For GaInP2 (Cm), the share of In replaced by Al is varied until the calculated lattice parameter c equals 11.0984 Å within 0.0300 Å. All runs use PBEsol in Quantum ESPRESSO. Calculations are available only at the settings 0, 33.3, 66.7 and 100 %.

The first run, at 0 %, gives 11.3376 Å. First run: extreme setting, value too high. Only the settings on one side remain, so 66.7 % comes next. Result: 11.0481 Å. The runs at 0 % and 66.7 % enclose the target, so 33.3 %, which lies between them, is tried next and gives 11.1874 Å. No setting satisfies the tolerance in this case. The results for 33.3 % and 66.7 %, which are neighbours among the available settings, bracket the target of 11.0984 Å without either coming close enough. The best of them is 66.7 %, with 11.0481 Å. On a straight line between the two results, the target corresponds to about 55 %.

Each run mentioned above appears in the table below, listed in the order of its calculation.

<table>
<tr><th>share replaced (%)</th><th>c (Å)</th></tr>
<tr><td>0</td><td>11.3376</td></tr>
<tr><td>66.7</td><td>11.0481</td></tr>
<tr><td>33.3</td><td>11.1874</td></tr>
</table>